The task: among 9 crystals of two elements, find one with a density of 10.2 g/cm³, give or take 0.3 g/cm³. Each candidate is calculated separately with r2SCAN, using VASP. The candidates and their known mean atomic mass are as follows.

```
candidate           mean atomic mass (u)
LiCl (P6_3/mmc)                    21.20
CsH (CsCl type)                    66.96
TiPt3 (Cu3Au type)                158.28
AgB2 (P6/mmm)                      43.16
YbB (Immm)                         91.93
SiSn2 (P-3m1)                      88.50
RuS3 (Cu3Au type)                  49.31
BN (R3m)                           12.41
NbRh (Pmma)                        97.91
```

Earlier results for crystals of two elements show that those with a higher mean atomic mass mostly have a higher density. We use this to guide the choice.

Our first calculation is for TiPt3, and it gives a density of 17.4 g/cm³. That's above the target. Next is YbB, whose mean atomic mass is lower at 91.93 u, and it gives 8.4 g/cm³. A straight line through the last two results puts the target at a mean atomic mass of about 105.20 u. Of the remaining candidates, NbRh comes nearest (97.91 u), and it gives 10.3 g/cm³. This crystal meets the target, and we have found it after three runs.